The aim is to identify, from 13 films that contain cadmium, a crystal whose ionisation energy equals 8.226 eV with a tolerance of 0.100 eV. Candidates are calculated one after another with HSEsol in VASP. Structural relaxation was carried out beforehand at the PBEsol level. Previously computed values of the band gap are collected for all candidates in the following table.

```
candidate            crystal structure                     film  band gap (eV)
V2CdO6(010)                       C2/m                    7.1 Å          3.603
Zn3CdO4(11-20)                    P3m1                    6.6 Å          2.568
Sr3Cd2S5(001)                        –  15 Å, Cd at the surface          1.193
SrCdF4(11-20)                     R-3m                    7.9 Å          6.042
CdGeAs2(110)                         –   8 Å, As at the surface          1.137
Cd3TeSe2(11-20)                   P3m1                    8.8 Å          2.116
CdPbTeSe(11-20)                    R3m                    8.5 Å          1.457
HgCdTe2(100)                    Pmn2_1                    6.9 Å          2.110
Cd2HgTe2Se(11-20)                 P3m1                    4.5 Å          2.429
SrCd2As2(0001)                   P-3m1                   22.0 Å          0.956
Cd3Ge5Pb2N10(11-20)                  –   8 Å, Pb at the surface          1.435
Cd2HgSeS2(11-20)                  P3m1                    4.2 Å          2.624
CdHgSeS(11-20)                     R3m                    6.4 Å          1.958
```

Among films that contain cadmium, previous calculations show that a larger band gap generally accompanies a higher ionisation energy. The selection is informed by this correlation.

For the first candidate, HgCdTe2(100), the calculated ionisation energy is 5.815 eV.

With the value too low, a larger band gap is sought, and SrCdF4(11-20) (6.042 eV) is selected. It returns 8.182 eV.

The target is reproduced within the tolerance, and this crystal is accordingly selected.